I looked for the biaxial strain in the (001) plane at which SiSn (Imm2) has a mean nearest-neighbour distance of 2.534 Å, allowing 0.001 Å either way, using GFN1-xTB in tblite. As it stands, we can compute results at -1.2, 0, +1.2 and +2.4 % and at no other settings.

The first run, at +1.2 %, gave 2.543 Å. With the result too high, I relied on the fact that stretching a crystal usually moves its atoms apart. That points towards -1.2 %, which gave 2.525 Å. A linear estimate from the last two runs places the target at about 0.0 %. I ran the nearest available setting, 0 %, and obtained 2.534 Å. With this result the target is met within the tolerance, after three runs.